Tuning the lattice parameter c of TaVN2 (P-6) by adjusting the pressure

This search looks for the pressure that brings the lattice parameter c of TaVN2 (P-6) to 5.618 Å, with a tolerance of 0.002 Å, using PBE calculations run in Quantum ESPRESSO 7.5. We were able to run the calculations at 0, 1.5, 3, 4.5 and 6 GPa, and at no other settings.

At 0 GPa, the starting point, the result is 5.637 Å.
Because pressure usually shortens the lattice parameters, a result that is too high tells us which side of the range to try next. We therefore choose 1.5 GPa and obtain 5.628 Å.
A straight line through the last two runs reaches the target at about 3.2 GPa. The nearest available setting is 3 GPa, which gives 5.619 Å.
This is within the tolerance of the target, so the search ends here.

The table below lists all runs described above, in the order in which they were made.

```
pressure (GPa),c (Å)
0,5.637
1.5,5.628
3,5.619
```